**Adjustment of thickness of a film with (11-20) faces to reach a specified electron affinity for GaAlN2 (P3m1)**

The thickness of a film with (11-20) faces required for the electron affinity of GaAlN2 (P3m1) to reach 3.652 eV, within a tolerance of 0.020 eV, is located by a series of PBEsol runs in Quantum ESPRESSO. No settings other than 4.7, 6.3, 7.9 and 9.4 Å were available for the calculations.

The first run, at 7.9 Å, gives 3.599 eV. Being too low, this value is followed by a second run at 4.7 Å, which is needed to determine the direction of change and gives 3.888 eV.

Since the target lies between the results at 4.7 Å and 7.9 Å, a run at 6.3 Å is performed next, yielding 3.640 eV. This result is within the tolerance, so the search was concluded.